The aim is to find, among 12 crystals of space group P31m that contain sulfur, one with a band gap of 3.1 eV, to within 0.1 eV. The band gap is calculated with PBEsol in Quantum ESPRESSO, one candidate at a time. Below is the formation energy of each candidate, taken from earlier calculations.

```
candidate,formation energy (eV/atom)
Zn3SiGe2C3S3,-0.06
Cd6Te5S,-0.40
Mg6SeS5,-1.39
K4Au6S5,-0.58
Rb4Au6S5,-0.60
Cd6TeSe3S2,-0.54
Tl4Au6S5,-0.15
MgZn3Cd2S6,-0.83
Mg2Zn3CdS6,-0.97
CdHg5S6,-0.25
Mg3ZnCd2Se3S3,-0.99
Cs4Au6S5,-0.64
```

The choice is guided by earlier results for crystals of space group P31m that contain sulfur: where the formation energy is higher, the band gap is mostly smaller.

1. A first calculation, for Cs4Au6S5, gives 2.2 eV.
2. That is too low. The next candidate has a lower formation energy: Mg3ZnCd2Se3S3 (-0.99 eV/atom), which gives 1.5 eV.
3. Against the rule of thumb, Mg3ZnCd2Se3S3 lands further from the target. The formation energy alone does not decide the outcome, and the search goes on. As the value is below the target, Mg6SeS5 is chosen next for its lower formation energy of -1.39 eV/atom. It yields 3.1 eV.

The result is close enough to the target, and the search among crystals stops here.